Finding the strain along [111] under uniaxial stress that gives La2C3 (I-43d) a chosen volume per atom

At which strain along [111] under uniaxial stress does the volume per atom of La2C3 (I-43d) reach 17.247 Å³, within 0.005 Å³? Calculations with MACE-MPA-0 in MACE answer this. Calculations are available only at -1.5, -1, -0.5 and 0 %.

The first run, at -0.5 %, gives 17.209 Å³.

The result so far was too low. Since stretching a crystal usually gives it more volume, the next run used 0 %. It gave 17.244 Å³.

This is close enough to the target. The search took two runs in all.